A minimum direct gap of 5.88 eV, within 0.10 eV, is the target of this search among 9 crystals that contain sodium. For each candidate, the minimum direct gap is obtained from a separate r2SCAN+D4 calculation in VASP. The geometries are those obtained from an earlier relaxation with PBEsol. The candidates are listed below together with their mean atomic mass, which is known beforehand.

```
candidate	structure	mean atomic mass (u)
NaClO4	P4_2/nmc	20.4
NaLiTe2	P6_3/mmc	71.3
RbNaCO3	P3m1	28.1
NaLi2S3	Amm2	22.2
NaLiSe2	P6_3/mmc	47.0
NaCu3O2	R-3m	40.9
Na6LiAgS4	C2/m	31.7
Na6LiCuS4	C2/m	28.1
NaBr	Cmcm	51.4
```

For crystals that contain sodium, it is known from earlier results that a higher mean atomic mass is mostly accompanied by a smaller minimum direct gap. This trend is used to select the next candidate. The calculation of Na6LiAgS4 is carried out first and gives 3.18 eV. The last result falls short of the target. A candidate with a lower mean atomic mass is therefore calculated: NaClO4 (20.4 u), which yields 5.83 eV. With this result inside the tolerance, the crystal is identified as the one sought, after two runs.